Picking a crystal with a set band gap from crystals that contain phosphorus

The aim is to find, among 11 crystals that contain phosphorus, a crystal with a band gap of 0.5 eV within 0.1 eV. Candidates are calculated one after another with PBE+D3 in Quantum ESPRESSO. All geometries had been relaxed with PBE prior to the calculations reported here. Each candidate is listed here with its mean atomic mass, which needs no new calculation.

| candidate | mean atomic mass (u) |
|---|---|
| AlB2P3 (P3m1) | 24 |
| GaIn2Sb2P (Imm2) | 96 |
| Li3PO4 (Pmn2_1) | 14 |
| GaIn3As2P2 (Cm) | 78 |
| MgCuPCl (Pmm2) | 39 |
| AlGaIn2AsP3 (Pmm2) | 62 |
| Al2AsP (P3m1) | 40 |
| InAuP2 (P-4m2) | 93 |
| InBP2 (P-4m2) | 47 |
| InPS4 (I-4) | 46 |
| Ga3InP4 (R3m) | 56 |

Earlier results indicate that, for crystals that contain phosphorus, the band gap is mostly smaller where the mean atomic mass is higher. The choice of candidates follows this pattern.

We start with AlGaIn2AsP3, which gives 0.8 eV. This is too high, so a crystal with a higher mean atomic mass is tried next: InAuP2, whose mean atomic mass is 93 u. It gives 0.0 eV. Next comes GaIn3As2P2, whose mean atomic mass of 78 u is closest to the linear estimate of 74 u. Its result is 0.0 eV. The search ends here without a match. From the results so far and the rule that guided the search, the wanted crystal should have a mean atomic mass between 62 u and 78 u, but none of the untried candidates falls in that range. The closest result came from AlGaIn2AsP3, at 0.8 eV.